The maximum instantaneous d-shell moment of 13 crystals of space group Fm-3m that contain oxygen is calculated one candidate after another with PBEsol+DMFT in w2dynamics, until one is within 0.10 μB of 2.23 μB. Before the calculations, the structures were relaxed using r2SCAN. The DMFT results are for the paramagnetic state at 600 K. From earlier calculations, the maximum lasting d-shell moment of each candidate is known. The values are given in the following table.

\begin{tabular}{lr}
\hline
candidate & max. lasting moment of a d shell (μB) \\
\hline
Sr2TiRuO6 & 1.5 \\
KBaV2O6 & 0.2 \\
Ba2WMoO6 & 1.7 \\
BaSrNb2O6 & 0.2 \\
K2HfRuO6 & 1.1 \\
Ba2LiRuO6 & 0.4 \\
Ba2FePbO6 & 3.7 \\
Ba2FeBiO6 & 3.3 \\
K2ZrRuO6 & 1.1 \\
Ba2TaFeO6 & 4.7 \\
Ba2ZrPdO6 & 0.0 \\
K2TaRuO6 & 2.2 \\
Ba2HfNbO6 & 0.4 \\
\hline
\end{tabular}

Among crystals of space group Fm-3m that contain oxygen, a larger maximum lasting d-shell moment has mostly gone together with a larger maximum instantaneous d-shell moment in earlier results, and the choice was made accordingly.

1. The first calculation is for Sr2TiRuO6 and gives 1.97 μB.
2. The value is below the target, and Ba2WMoO6, with a larger maximum lasting d-shell moment of 1.7 μB, is tried next. It gives 2.25 μB.

This is the crystal being searched for, and the search ends after two runs.